### Finding the right pressure for a chosen mean nearest-neighbour distance in Ce3ZrO8 (C2/m)

For Ce3ZrO8 (C2/m), the aim is a mean nearest-neighbour distance of 2.2352 Å, within 0.0030 Å. The question is what pressure gets there, and r2SCAN calculations in the unnamed plane-wave code answer it. The search is confined to 0, 5, 10 and 20 GPa, as these are the only settings at which runs can be made.

The search opens at 0 GPa, with a result of 2.2653 Å.

It is well established that pressure usually brings the atoms closer together. Given that the current value is too high, 10 GPa is the natural next choice, and it yields 2.2362 Å. That is within the tolerance, so the search ends after two runs.